### The minimum direct gap of KCl (CsCl type) as a function of thickness of a film with (110) faces

To determine the thickness of a film with (110) faces that gives KCl (CsCl type) a minimum direct gap of 5.110 eV (within 0.006 eV), I performed calculations with r2SCAN in GPAW 26.7.0. Calculations are available only at the following settings: 7.9, 10.6, 13.2 and 15.9 Å.

A first calculation at 7.9 Å yields 5.005 eV. I began at one end of the range of settings, and the result there was too low. All remaining candidates lie on the opposite side, so the second run uses 10.6 Å. It gives 5.092 eV. The last step went in the right direction but not far enough, so I moved further, to 13.2 Å. This gives 5.112 eV. This lies within the tolerance of the target, so I end the search here, after three runs.

Every run mentioned above is listed in the next table, in the sequence in which I carried them out.

\begin{tabular}{lr}
\hline
thickness (Å) & minimum direct gap (eV) \\
\hline
7.9 & 5.005 \\
10.6 & 5.092 \\
13.2 & 5.112 \\
\hline
\end{tabular}